Search among crystals that contain silver for a given mean nearest-neighbour distance

Of 8 crystals that contain silver, the one whose mean nearest-neighbour distance equals 2.641 Å to within 0.010 Å is to be identified. Calculations are done singly, with EAM using LAMMPS 22 Jul 2025.

The mean atomic mass is already known for every candidate and is listed below.

```
candidate,structure,mean atomic mass (u)
Ta5Ag3,C2/m,154
CuAg,C2/m,86
MgAg6,I4/mmm,96
Cu2AgPt,P2,108
AgPd,WC type,107
Al2Ni2Cu3Ag3,Pm,69
CoCuAg,Imm2,77
Ag6Mo,Fm-3m,106
```

The choice is guided by a trend seen in earlier results for crystals that contain silver: where the mean atomic mass is higher, the mean nearest-neighbour distance is mostly larger as well.

Starting with Al2Ni2Cu3Ag3, the result was 2.625 Å. The result falls short of the target. The next candidate is therefore CoCuAg, whose mean atomic mass is higher at 77 u. Its result was 2.611 Å. The rule of thumb did not hold for CoCuAg, whose result lies further from the target. The mean atomic mass alone is not decisive, so the search proceeds. As the value is too low, the search moved to a higher mean atomic mass, choosing CuAg (86 u). The calculation gave 2.634 Å. The result matches the target of 2.641 Å, so this is the crystal that was looked for. The search took three runs.